We have 11 crystals of space group Cm and want one with a minimum optical phonon frequency of 40.8 cm⁻¹, give or take 4.0 cm⁻¹. Each candidate gets its own PBE calculation in VASP.

Earlier calculations already give the bulk modulus of each candidate, listed below.

```json
[
  {"candidate": "Zn2CdHgS4", "bulk modulus (GPa)": 58},
  {"candidate": "Al2GaInSb4", "bulk modulus (GPa)": 45},
  {"candidate": "TaNbP4", "bulk modulus (GPa)": 157},
  {"candidate": "GaInSb2", "bulk modulus (GPa)": 45},
  {"candidate": "Al4SbAsP2", "bulk modulus (GPa)": 68},
  {"candidate": "AlGa2P2N", "bulk modulus (GPa)": 96},
  {"candidate": "Mg2Cd2TeSe3", "bulk modulus (GPa)": 42},
  {"candidate": "Al5GaAs4P2", "bulk modulus (GPa)": 71},
  {"candidate": "Nb2AsP", "bulk modulus (GPa)": 174},
  {"candidate": "Ga3SbAsP", "bulk modulus (GPa)": 58},
  {"candidate": "YAlGaN3", "bulk modulus (GPa)": 155}
]
```

Earlier data on crystals of space group Cm suggest that the bulk modulus and the minimum optical phonon frequency rise together: a higher bulk modulus mostly comes with a higher minimum optical phonon frequency. The choice of candidates follows this.

The first candidate is Nb2AsP, and its minimum optical phonon frequency comes out at 138.1 cm⁻¹. Too high. We turn to Al4SbAsP2, whose bulk modulus is lower at 68 GPa, and obtain 64.3 cm⁻¹. Since the value lies above the target, we choose Mg2Cd2TeSe3 for its lower bulk modulus, 42 GPa. Its result is 35.5 cm⁻¹. Since the value lies below the target, we choose Al2GaInSb4 for its higher bulk modulus, 45 GPa. Its result is 38.2 cm⁻¹. With that, the search finds its crystal and ends.